### Searching over share of Ni replaced by Pt for a target maximum atomic spin moment in Fe3CoNi2 (P3m1)

For Fe3CoNi2 (P3m1) I wanted the share of Ni replaced by Pt at which the maximum atomic spin moment reaches 2.652 μB, within 0.003 μB. I searched for it with PBEsol calculations in VASP. The settings are limited to 0, 8.33, 16.67 and 25 %, so any run has to use one of them.

The search began at 16.67 %, with a result of 2.660 μB. The value is too high, and one run alone does not show the direction. A second run at 8.33 % gave 2.653 μB. Since this lies within the tolerance, no further runs were needed. The search took two runs in total.